**The effective electron mass of crystals of 5 elements compared with a target value**

Among 10 crystals of 5 elements, a crystal with an effective electron mass of 0.32 mₑ, within 0.02 mₑ, is sought. Calculations with PBE in VASP are carried out for one candidate after another.

Values of the band gap from earlier calculations are given below for all candidates.

| candidate | band gap (eV) |
|---|---|
| ZrHfSiSnO8 (Pmm2) | 3.379 |
| NaAlGaAgO4 (P-3m1) | 0.374 |
| Sc2Al3GaIn2O12 (R3) | 3.254 |
| Y3AlGa3InN8 (Pm) | 1.052 |
| Al4Ga4As5PN2 (Cm) | 0.407 |
| MgZn3Ge2Sn2N8 (P1) | 0.968 |
| Al5GaSb3As2P (Pm) | 0.528 |
| Ca2Cd2SbAsI2 (Fmm2) | 1.113 |
| Rb3Ag2AuC6N6 (P-1) | 3.264 |
| LuSc3Al2Ga2O12 (R3) | 4.340 |

The choice was guided by earlier results for crystals of 5 elements, in which the effective electron mass is mostly larger where the band gap is larger. The first candidate is ZrHfSiSnO8, and its effective electron mass comes out as 0.62 mₑ. With the result too high, Ca2Cd2SbAsI2 is taken next, as its band gap of 1.113 eV is smaller. It gives 0.23 mₑ. With the result too low, Sc2Al3GaIn2O12 is taken next, as its band gap of 3.254 eV is larger. It gives 0.37 mₑ. The search is concluded without a match. From the results obtained and the rule used to guide the search, the wanted crystal is expected to have a band gap between 1.113 eV and 3.254 eV, but none of the untried candidates falls within this interval. The closest value found was that of Sc2Al3GaIn2O12, 0.37 mₑ.